Which of the crystals that contain lutetium has the elastic constant C11 we want

To find, among 10 crystals that contain lutetium, the one with an elastic constant C11 of 109.2 GPa, within 10.0 GPa, I calculated the candidates one by one using PBEsol in VASP. From earlier calculations, the volume per atom of each candidate is already known, as the table below shows.

```json
[
  {"candidate": "LuScAl2O6", "structure": "Fm-3m", "volume per atom (Å³)": 9.529},
  {"candidate": "LuTlS2", "structure": "R-3m", "volume per atom (Å³)": 23.971},
  {"candidate": "LuIn2Si", "structure": "P4/mmm", "volume per atom (Å³)": 20.988},
  {"candidate": "LuAg2", "structure": "I4/mmm", "volume per atom (Å³)": 19.531},
  {"candidate": "LuB6", "structure": "Pm-3m", "volume per atom (Å³)": 9.557},
  {"candidate": "LuBi2ClO4", "structure": "P4/mmm", "volume per atom (Å³)": 16.068},
  {"candidate": "LuCo3B2", "structure": "P6/mmm", "volume per atom (Å³)": 10.286},
  {"candidate": "LuYO3", "structure": "P-3m1", "volume per atom (Å³)": 12.701},
  {"candidate": "LuPd2Si2", "structure": "I4/mmm", "volume per atom (Å³)": 16.252},
  {"candidate": "LuSc3N4", "structure": "P-43m", "volume per atom (Å³)": 14.761}
]
```

The choice was guided by earlier results for crystals that contain lutetium, where those with a larger volume per atom mostly have a lower elastic constant C11. To begin with I took LuYO3, which gave 272.4 GPa. Since the result was above the target, I moved to LuAg2, with a larger volume per atom of 19.531 Å³, and got 115.8 GPa. That makes this crystal the one being looked for, and the search stops here.